Which share of Si replaced by Ti yields a density of 2.264 g/cm³ (within 0.010 g/cm³) for SiO2 (P3_121)? We answer with PBEsol calculations in VASP. Only 0, 33.3, 66.7 and 100 % are available as settings for the runs.

We begin with 66.7 %. The result is 2.298 g/cm³. That is too high, and one run does not show which way to go, so we try 0 %. It gives 2.578 g/cm³. The last step went the wrong way, so we try 100 %, on the other side. It gives 2.245 g/cm³. The search ends without a match. Settings 66.7 % and 100 % lie next to each other and enclose the target 2.264 g/cm³, yet both miss the tolerance. We report 100 % as the closest, at 2.245 g/cm³, and estimate by linear interpolation that the target corresponds to about 88 %.